For In2O3 (R-3c), the biaxial strain in the (11-20) plane is sought that brings the in-plane stress to 3.264 GPa, within 0.400 GPa, using PBEsol calculations in the unnamed plane-wave code. No setting other than -1.5, -0.75, +0.75 and +1.5 % can be run.

Starting at +0.75 %, the value is 1.718 GPa.

It is known that more stretching needs more tensile stress. The value so far is too low, so the search continues with +1.5 %, which yields 3.342 GPa.

The result lies close enough to 3.264 GPa, within the tolerance, and the search is complete.

Between the runs, interpolation gives about +1.464 % for a value of exactly 3.264 GPa.